Calculations with PET-OMat-S, run in UPET 0.3.1, were set up to find the share of C replaced by B at which the lattice parameter b of Ti2Ta2NbC5 (C2/m) reached 3.1431 Å, give or take 0.0008 Å. Only a fixed set of settings was available for the simulations: 0, 6.67, 10 and 20 %.

The first run, at 0 %, gave 3.1366 Å.

Since the first run, at one end of the settings, had landed too low, the remaining candidates all lay on one side of it. The calculation at 6.67 % followed and returned 3.1432 Å.

That was close enough to 3.1431 Å, and the search ended after two runs.